The task is to find out at which biaxial strain in the (110) plane the strain normal to the plane of GaMo4Se8 (F-43m) equals -1.602 %, within 0.100 %, using calculations with PBEsol in the unnamed code. Only the settings -2.4, -1.2, +1.2 and +2.4 % can be used for the runs, so we have to pick from this list.

The calculation at -2.4 % comes first and gives 2.335 %. Our result is too high, so we need to move the setting. We know that a crystal that is stretched in a plane usually gets thinner across it. That points us to +1.2 %, which gives -1.281 %.

We moved in the right direction, but not far enough yet. The next run is at +2.4 %, and it gives -1.983 %. No setting hits the target of -1.602 %. It falls between the results for +1.2 % and +2.4 %, which sit next to each other, yet both miss by more than the tolerance. The nearest result comes from +1.2 %: -1.281 %. Drawing a straight line between the two gives an estimate of about +1.7 %.

To sum up, this table shows each run we made, in the same order as in the text.

```json
[
  {"strain (%)": -2.4, "normal strain (%)": 2.335},
  {"strain (%)": 1.2, "normal strain (%)": -1.281},
  {"strain (%)": 2.4, "normal strain (%)": -1.983}
]
```